The task is to find, among 15 crystals that contain bromine, a crystal with an effective hole mass of 0.785 mₑ within 0.040 mₑ. We calculate one candidate after another with LDA, using FLEUR. We first relax all structures with PBEsol and then carry out the calculations on them.

The following table shows the band gap of the candidates, which earlier calculations provide.

| candidate | band gap (eV) |
|---|---|
| LaYBr6 (P-6) | 3.0 |
| Na4Br3Cl (Pm-3m) | 4.0 |
| Cs3I2Br (P4/mmm) | 3.6 |
| KBr (rock salt) | 4.1 |
| NaBr (rock salt) | 3.8 |
| Hg2IBr (I4mm) | 1.3 |
| LiBr (rock salt) | 4.9 |
| Cs2AgBiBr6 (Fm-3m) | 1.0 |
| Cs3RbBr4 (Im-3m) | 4.0 |
| CuBr (zinc blende) | 0.4 |
| Sr2AsBr (R-3m) | 1.2 |
| Cs2Pb2BrCl5 (Cmmm) | 1.8 |
| Ba2IBrF2 (P4mm) | 4.1 |
| Cs2SnPbBr3Cl3 (Cmmm) | 0.7 |
| Sr2PBr (R-3m) | 1.3 |

Earlier results show a trend for crystals that contain bromine. When their band gap is larger, their effective hole mass is mostly larger as well, so I let this guide the choice.

1. The first candidate is Ba2IBrF2, and its effective hole mass is 0.995 mₑ.
2. With the result above the target, we turn to a smaller band gap. The candidate Cs3I2Br has a band gap of 3.6 eV and gives 1.025 mₑ.
3. The result for Cs3I2Br moves away from the target, against the rule of thumb, so the band gap is not all that counts. We continue the search. Since the last value is too high, the next candidate is LaYBr6, with a smaller band gap of 3.0 eV. We obtain 0.804 mₑ.

The result falls within the tolerance, so this is the crystal the search is after.